# Finding the strain along [100] under uniaxial stress for a target volume per atom in ScAlIn2O6 (Cm)

We look for the strain along [100] under uniaxial stress at which ScAlIn2O6 (Cm) has a volume per atom of 13.15 Å³. A deviation of up to 0.01 Å³ is accepted. The calculations use PBE in VASP. The available settings are limited to -1, -0.5, 0, +0.5 and +1 %.

The first setting tried is 0 %. The calculation gives 13.09 Å³.

The last value was too low. It is known that stretching a crystal usually gives it more volume. We therefore try +1 %. With this setting the result is 13.15 Å³. This is within the tolerance of the target. The search stops here.